Calculations with rev-vdW-DF2 in VASP 6.6.1 are used to find the biaxial strain in the (001) plane at which CuSn5O6 (P4mm) has a mean nearest-neighbour distance of 2.1445 Å, within 0.0030 Å. Runs are available only at the following settings: -2.4, -1.2, 0, +1.2 and +2.4 %.

Starting at 0 %, the run returns 2.1705 Å.
It is known that stretching a crystal usually moves its atoms apart. As the value so far is too high, −1.2 % is the appropriate next setting. It yields 2.1577 Å.
From the last two runs, a linear estimate places the target at about −2.4 %. At −2.4 %, the nearest setting available, the result is 2.1452 Å.
The target of 2.1445 Å is met within the tolerance after three runs.